Here we search among 10 crystals that contain osmium for one with a density of states near the Fermi level of 0.883 states/eV per atom, within 0.020 states/eV per atom. Each candidate is calculated in turn with PBE in SIESTA 5.4.2. Before these calculations, the structures were relaxed with a different method, PBEsol.

Each candidate comes with a known mean atomic mass, as listed below.

```
candidate,mean atomic mass (u)
Os6GeAs (R-3m),161.1
SrCdOsO4 (I4mm),64.9
SrMnOsO4 (I4mm),56.7
OsMo (WC type),143.1
BaSrOsO4 (I4mm),68.5
FeOsBi2I2 (P2/m),153.0
SrMgOsO4 (I4mm),52.3
SrZnOsO4 (I4mm),58.2
Al2RhOs (Heusler),86.8
LuOs2Si2 (I4/mmm),122.3
```

Earlier results for crystals that contain osmium show that those with a higher mean atomic mass mostly have a higher density of states near the Fermi level, and we use this to guide the choice.

The first candidate is BaSrOsO4, and its density of states near the Fermi level comes out as 0.419 states/eV per atom.

Since this falls short, the next candidate should have a higher mean atomic mass. We take Os6GeAs, with 161.1 u, and get 0.878 states/eV per atom.

The value agrees with the target within the tolerance, and the search is complete after two runs.